The question is at which biaxial strain in the (001) plane the band gap of LiNbSO2 (Cc) reaches 0.80 eV, within 0.01 eV. This can be answered with calculations using r2SCAN in VASP. For the structures themselves, a relaxation with PBEsol was done first, and these calculations start from it. Runs can be set up at 0, +0.75, +1.5 and +2.25 %, but not at any setting other than these.

The first calculation is at 0 % and yields 0.93 eV. The first run used a setting at one end of the range, and its value came out too high. That leaves only the settings on one side, so the next run uses +0.75 %. It gives 0.88 eV.

The linear estimate from the last two runs is about +1.95 %. The nearest setting I can use is +2.25 %, and it gives 0.78 eV. With the target between the values at +0.75 % and +2.25 %, the next setting is +1.5 %. The result is 0.84 eV. The neighbouring settings +1.5 % and +2.25 % give results on either side of 0.80 eV, but both miss the tolerance, and there is nothing in between to try. The better of the two is +2.25 %, with 0.78 eV. Linear interpolation between them suggests the target would be reached at about +2.00 %.